We have 16 crystals that contain germanium and want the one whose band gap is 7.0 eV, within 0.2 eV. Each candidate gets its own DD-RSH-CAM calculation in VASP, one after another. The crystal structures were relaxed beforehand with r2SCAN, and these calculations start from those structures.

Here is the mean atomic mass for each candidate, known before we start:

| candidate | structure | mean atomic mass (u) |
|---|---|---|
| TiGe3O8 | Pmmm | 32.8 |
| ZnGeO3 | R-3 | 37.2 |
| MgGeAs2 | I-42d | 61.7 |
| GeSe2 | I-42d | 76.9 |
| MgGeP2 | I-42d | 39.7 |
| Mg2Ge2AsP3 | C2 | 45.2 |
| Li8GeSnO8 | Amm2 | 20.8 |
| CdGeO3 | R-3 | 46.6 |
| Ge2PN3 | P2_1 | 36.4 |
| Si2GeSn3N8 | Cm | 42.6 |
| Mg2Ge2As3P | C2 | 56.2 |
| SiGeN2O | P2_1 | 28.9 |
| Al2GeSe | I-42d | 51.4 |
| MgGeAsP | I2_12_12_1 | 50.7 |
| MgGeO3 | R-3 | 29.0 |
| SiGe3O8 | Pmmm | 31.2 |

What guides the choice is a trend in earlier results for crystals that contain germanium: where the mean atomic mass is higher, the band gap is mostly smaller. Our first pick is Ge2PN3. It comes out at 1.9 eV. The value is too low. The next choice is therefore Li8GeSnO8, which has a lower mean atomic mass of 20.8 u, and its result is 7.1 eV. So the search stops here, since this crystal is the one we were after, found after two runs.